## Share of Cl replaced by F as a handle on the density of RbCl (rock salt)

Using PBEsol+D3 in SIESTA 5.4.2, we vary the share of Cl replaced by F for RbCl (rock salt) until its density comes to 3.07 g/cm³, within 0.04 g/cm³. The set of possible settings is limited to 0, 25, 50, 75 and 100 %.

The first run, at 25 %, gives 3.00 g/cm³.

Too low so far, and with one point the direction is unknown. The run at 0 % gives 2.85 g/cm³.

The result moved further from the target. Going the other way, to 75 %, gives 3.47 g/cm³.

Since the target falls between the runs at 25 % and 75 %, the next run is at 50 %, in between. The result is 3.18 g/cm³.

No setting meets the target of 3.07 g/cm³. The neighbouring settings 25 % and 50 % give results on either side of it, but neither falls within the tolerance. The closer one is 25 %, with 3.00 g/cm³. A straight line between the two results reaches the target at about 35 %.

All of the runs mentioned so far are collected below in the order they were made.

<table>
<tr><th>share replaced (%)</th><th>density (g/cm³)</th></tr>
<tr><td>25</td><td>3.00</td></tr>
<tr><td>0</td><td>2.85</td></tr>
<tr><td>75</td><td>3.47</td></tr>
<tr><td>50</td><td>3.18</td></tr>
</table>